For Mo2Te3Se (P-6m2), the aim is an in-plane stress of -0.733 GPa, within 0.200 GPa, by adjusting the biaxial strain in the (0001) plane. Each run is calculated with rev-vdW-DF2 in VASP. No settings other than -1, -0.5, +0.5 and +1 % were accessible to the calculations.

Starting at -1 %, the result is -1.727 GPa.

The result is too low, and because more stretching needs more tensile stress, the search moves to -0.5 %, where the value is -0.858 GPa. The result meets the target of -0.733 GPa within the tolerance, so the search stops here.